Which of 13 films with (100) faces has a minimum direct gap of 4.2 eV, within 0.1 eV? To find out, I calculated the minimum direct gap of the candidates one at a time with PBEsol in GPAW 26.7.0. From earlier calculations, the mean nearest-neighbour distance of every candidate is already known. The values are as follows.

```
candidate        crystal structure    film  mean nearest-neighbour distance (Å)
BPS4(100)                      I-4  10.6 Å                                1.939
BaZnSO(100)                   Cmcm   7.8 Å                                2.211
AgBiSCl2(100)                 Cmcm   4.0 Å                                2.511
ZnHg2Te2Se(100)               Imm2   4.4 Å                                2.572
KC(100)                       Immm  11.7 Å                                2.095
Al2GaAs3(100)                 Imm2   6.0 Å                                2.452
KLiZnS2(100)                 I-4m2   3.9 Å                                2.414
Cd2SeS(100)                 Pmn2_1   6.3 Å                                2.500
Al2O3(100)                    C2/m   5.8 Å                                1.796
MgHg2SeS2(100)               I-4m2   6.3 Å                                2.487
SiGeO4(100)                   P2_1   4.3 Å                                1.664
Al2In3As5(100)                Imm2   4.2 Å                                2.483
AlGa2As3(100)                 Imm2   8.1 Å                                2.446
```

In earlier results for films with (100) faces, the mean nearest-neighbour distances and minimum direct gaps mostly move in opposite directions, a larger mean nearest-neighbour distance going with a smaller minimum direct gap. I used this when choosing among the candidates. I began with MgHg2SeS2(100), whose minimum direct gap came out as 1.1 eV. That is too low, so I took a crystal with a smaller mean nearest-neighbour distance next: SiGeO4(100), with a mean nearest-neighbour distance of 1.664 Å. It gave 4.1 eV. That result identifies the crystal I was looking for, and no further candidates were examined.